Suppose we want the lattice parameter c of Ba4Ti3O10 (Cmce) to be 28.7936 Å, give or take 0.0300 Å. What pressure is needed? Calculations with PBEsol, using Quantum ESPRESSO, will tell us. Runs are possible at 0, 3, 6 and 9 GPa, and at no other settings in between or beyond these.

We begin at 0 GPa, which gives 29.1438 Å. So far the value is too high. Since pressure usually shortens the lattice parameters, the next setting to try is 3 GPa, which gives 28.9525 Å. A linear estimate from the last two runs points to about 5.5 GPa. The nearest setting we can use is 6 GPa, and it gives 28.7763 Å. This is within the tolerance, so the search ends here.

Here, in order, is the full list of runs that we have just worked through.

\begin{tabular}{lr}
\hline
pressure (GPa) & c (Å) \\
\hline
0 & 29.1438 \\
3 & 28.9525 \\
6 & 28.7763 \\
\hline
\end{tabular}